# A search among films with (110) faces that contain tin for a target surface energy

The aim is to identify which of 8 films with (110) faces that contain tin has a surface energy of 0.22 J/m², to within 0.04 J/m². The surface energy is calculated with CHGNet 0.3.0 in the chgnet package, one candidate at a time. Previous calculations have established the mean nearest-neighbour distance of each candidate. The table below presents these values.

| candidate | crystal structure | film | mean nearest-neighbour distance (Å) |
|---|---|---|---|
| ZrNiSn(110) | half-Heusler | 6.4 Å | 2.6168 |
| SnSe(110) | rock salt | 6.3 Å | 2.9085 |
| SnPbTe2(110) | P4/mmm | 9.6 Å | 3.1170 |
| TiCo2Sn(110) | Heusler | 6.4 Å | 2.5586 |
| Sn(110) | fcc | 8.4 Å | 3.1813 |
| Fe3Sn(110) | Fm-3m | 8.4 Å | 2.5014 |
| SnO2(110) | I4_1/amd | 4.3 Å | 1.9964 |
| MnNi2Sn(110) | Heusler | 6.4 Å | 2.5500 |

The choice of candidates draws on earlier results for films with (110) faces that contain tin, which indicate that a larger mean nearest-neighbour distance mostly goes together with a lower surface energy.

The calculation for ZrNiSn(110), taken first, gives 1.07 J/m². The result is above the target, which points to a crystal with a larger mean nearest-neighbour distance. For Sn(110), with a mean nearest-neighbour distance of 3.1813 Å, the value obtained is 0.23 J/m². With this result, the crystal sought has been found, the target of 0.22 J/m² having been met after two runs.